For Be4I5Br3 (P1), the question was at which pressure its band gap would equal 4.65 eV, within 0.01 eV. It was answered with r2SCAN+D3(BJ) calculations run in GPAW. The settings open to the runs were limited to 0, 0.5, 1 and 1.5 GPa.

The first run, at 0 GPa, gave 4.74 eV.

The value from the first run, made at the edge of the available settings, was too high. This left settings on one side only. 0.5 GPa came next and gave 4.65 eV.

Since this lay within the tolerance, the search was complete.